**Which pressure gives Ta (bcc) the wanted Grüneisen parameter**

This section looks for the pressure at which the Grüneisen parameter of Ta (bcc) is 1.99, within 0.01. All runs use PET-OMAD-S in UPET. The accessible settings are limited to 0, 4, 8, 12 and 16 GPa, and no intermediate values can be run.

The first run, at 0 GPa, gives 1.80. With the first run at the end of the available range and its result too low, all remaining candidates lie on one side. 8 GPa is tried next and gives 1.85.

Right direction, but not far enough yet. At 12 GPa, further along, the result is 1.91. From a linear estimate through the last two runs, the target lies near 17.3 GPa. The run at 16 GPa, the closest available, gives 1.99. The search is complete, since this value is within the tolerance.